This entry records a search over strain along [001] under uniaxial stress for Ga3In3As5N (Pm). The target is a volume per atom of 22.694 Å³, within 0.020 Å³, and each run is an LDA calculation in CP2K 2026.2. The available runs cover -1.6, -0.8, 0, +0.8 and +1.6 % and nothing in between.

My first calculation is at −1.6 %. It gives 22.300 Å³.

With the value too low, I used what is known from physics: stretching a crystal usually gives it more volume. That pointed me to 0 %, and the run gave 22.497 Å³.

From a straight line through the last two runs I expect the target near +1.60 %, so I go to +1.6 %, the closest available. The result is 22.701 Å³.

At +1.6 % I get 22.701 Å³, which meets the target of 22.694 Å³. In total I made three runs.